Calculations with PET-OMAD-S in UPET were run to find the biaxial strain in the (010) plane that brings the volume per atom of Si2Ge2SnC (Imm2) to 19.594 Å³, within 0.070 Å³. Calculations can only be run at -2.4, -1.2, 0, +1.2 and +2.4 %.

The search begins at -2.4 %, which gives 18.307 Å³. Because stretching a crystal usually gives it more volume, a value that is too low calls for a move toward -1.2 %. The run there gives 18.613 Å³. According to a straight line through the last two runs, about +2.6 % should meet the target. The run at +2.4 %, the closest setting, gives 19.621 Å³. This lies within the tolerance, and the search ends here.

All runs described above are listed below in the order in which they were made.

| strain (%) | volume per atom (Å³) |
|---|---|
| -2.4 | 18.307 |
| -1.2 | 18.613 |
| 2.4 | 19.621 |